## Adjustment of the band gap of MoH3F3 (R3m) by variation of the pressure

For MoH3F3 (R3m), the pressure is to be found at which the band gap comes to 2.92 eV, with a tolerance of 0.01 eV. The runs are done with rMS-RPBEl in VASP 6.6.1. The crystal structures had been relaxed with HSE06+D3 before these calculations. Runs may be carried out at 0, 4, 8 and 12 GPa, and at no other settings.

The search is started at 0 GPa, where 2.79 eV results. Too low a value was returned by the first run, made at an extreme setting. This left settings on a single side, of which 4 GPa was taken next. It gave 2.92 eV. The target of 2.92 eV is reached within the tolerance. No further settings were tried.